## Search among crystals that contain aluminium for a target band gap

Among 9 crystals that contain aluminium, a crystal with a band gap of 1.491 eV, within 0.200 eV, is sought. Each band gap comes from an r2SCAN calculation in VASP, done one candidate after another. Before these calculations, all structures were relaxed with PBEsol.

Each candidate's mean atomic mass is known beforehand and shown in the table below.

| candidate | structure | mean atomic mass (u) |
|---|---|---|
| YAlGaN3 | P2_1 | 37.94 |
| Sc2Al3B3N8 | Pm | 19.71 |
| Zn2Al2CdO6 | R3m | 35.74 |
| Al3NO3 | R-3m | 20.42 |
| Al5InN6 | P2/m | 27.81 |
| Ti2TaAlC2 | P6_3/mmc | 54.61 |
| Al6Co2NiCuAg2 | Pmm2 | 51.48 |
| V6AlSiC4 | P-6m2 | 34.06 |
| NdAl2Ni | Cmcm | 64.22 |

Among crystals that contain aluminium, a higher mean atomic mass has mostly gone with a smaller band gap in earlier results. The search uses this as a guide. First, Ti2TaAlC2 is calculated, giving 0.000 eV. Too low. Next comes YAlGaN3, whose mean atomic mass is lower at 37.94 u, and it gives 2.845 eV. Since the result is too high, Al6Co2NiCuAg2 is chosen for its higher mean atomic mass (51.48 u). It gives 0.000 eV. After three runs, no crystal matching the target of 1.491 eV was found. The results and the search rule place the required mean atomic mass between 37.94 u and 51.48 u. No remaining candidate lies in this interval. Closest so far: YAlGaN3, with 2.845 eV.